The question is which biaxial strain in the (0001) plane brings the mean nearest-neighbour distance of TaNbAg2O6 (R3) to 2.0363 Å, within 0.0010 Å. It is answered by MACE-MPA-0 calculations carried out with MACE. Runs are available at -2, -1, 0 and +1 % and at no intermediate or further settings.

The run at +1 % is the first and gives 2.0449 Å. Because stretching a crystal usually moves its atoms apart, a value that is too high indicates which side to search. The next setting was -1 %, and the result was 2.0296 Å.

Drawing a straight line through the last two points puts the target near -0.1 %. The run at 0 %, the nearest available setting, gives 2.0370 Å. This meets the target within the tolerance. The search stops here, with three runs made in total.